**A crystal of the required defect formation energy among point defects in crystals that contain barium**

Using PBE in VASP 6.6.1, we calculated the defect formation energy of one candidate at a time, looking among 14 point defects in crystals that contain barium for a value of 3.33 eV within 0.30 eV. From earlier calculations, the outward shift of the neighbours was available for all candidates, as shown here.

<table>
<tr><th>candidate</th><th>crystal structure</th><th>defect</th><th>mean outward shift of neighbours (Å)</th></tr>
<tr><td>BaPbSO6</td><td>F-43m</td><td>Ba vacancy, cell of 35 atoms</td><td>0.21</td></tr>
<tr><td>Ba2As2Se5</td><td>P2_1</td><td>As vacancy (site 1 of 4), cell of 35 atoms</td><td>0.31</td></tr>
<tr><td>BaTiO3</td><td>P4mm</td><td>O vacancy (next to 2 Ti), cell of 29 atoms</td><td>0.11</td></tr>
<tr><td>Ba2TaFeO6</td><td>P4/mmm</td><td>Ba vacancy, cell of 29 atoms</td><td>0.02</td></tr>
<tr><td>Ba2TiNbO6</td><td>P4/mmm</td><td>Ba vacancy, cell of 29 atoms</td><td>0.04</td></tr>
<tr><td>BaSnO3</td><td>cubic perovskite</td><td>O vacancy, cell of 39 atoms</td><td>0.00</td></tr>
<tr><td>BaSrHfTiO6</td><td>F-43m</td><td>Ba vacancy, cell of 39 atoms</td><td>0.05</td></tr>
<tr><td>Ba2LaNbO6</td><td>C2/m</td><td>La-on-Ba antisite, cell of 30 atoms</td><td>−0.30</td></tr>
<tr><td>BaAl5O9</td><td>P6_3/mmc</td><td>Al vacancy (4-fold site), cell of 29 atoms</td><td>0.22</td></tr>
<tr><td>BaZrO3</td><td>P4/mmm</td><td>O vacancy (site 2 of 2), +1.5% biaxial strain in the (001) plane, cell of 29 atoms</td><td>0.04</td></tr>
<tr><td>BaHfFe2Si2</td><td>P4mm</td><td>Fe vacancy, cell of 23 atoms</td><td>−0.06</td></tr>
<tr><td>BaHfCCl</td><td>R3m</td><td>Cl vacancy, cell of 27 atoms</td><td>−0.04</td></tr>
<tr><td>BaSn2PbO6</td><td>Amm2</td><td>Sn vacancy, cell of 29 atoms</td><td>0.17</td></tr>
<tr><td>Ba2ZrTiO6</td><td>P4mm</td><td>O vacancy (next to 2 Zr), cell of 29 atoms</td><td>0.04</td></tr>
</table>

Earlier data on point defects in crystals that contain barium showed a larger outward shift of the neighbours mostly paired with a higher defect formation energy. The next candidate was chosen with this in mind.

We began with the Fe vacancy in BaHfFe2Si2 and obtained 1.41 eV.

The value lay below the target, so the search moved to a larger outward shift of the neighbours. For the Ba vacancy in Ba2TiNbO6, with 0.04 Å, the calculation gave 3.52 eV.

This crystal fell within the tolerance, so the search was complete after two runs.